## Going through crystals that contain boron to match a minimum direct gap

Here we have 11 crystals that contain boron, and we want the one whose minimum direct gap is 0.9 eV, give or take 0.1 eV. The minimum direct gap of each candidate gets calculated with PW91 in GPAW, one after the other.

Earlier calculations have the volume per atom for all the candidates, listed below.

| candidate | structure | volume per atom (Å³) |
|---|---|---|
| BP | wurtzite | 11.770 |
| AlBPN | P3m1 | 11.646 |
| AlBN2 | R3m | 8.359 |
| AlBP2 | R3m | 16.207 |
| BAs | wurtzite | 13.924 |
| LiBC | P6_3/mmc | 7.724 |
| AlBAs2 | P3m1 | 18.566 |
| CuBS2 | I-42d | 14.325 |
| GaBP2 | P3m1 | 16.280 |
| BAs | zinc blende | 13.945 |
| GaBP2 | P-4m2 | 16.126 |

We can lean on earlier results here. For crystals that contain boron, a larger volume per atom mostly comes with a smaller minimum direct gap. First up is BP, at 2.8 eV. That is too high, so a crystal with a larger volume per atom comes next: GaBP2 (P3m1), with a volume per atom of 16.280 Å³. It gives 0.9 eV. Here we have it: this crystal is the one we wanted.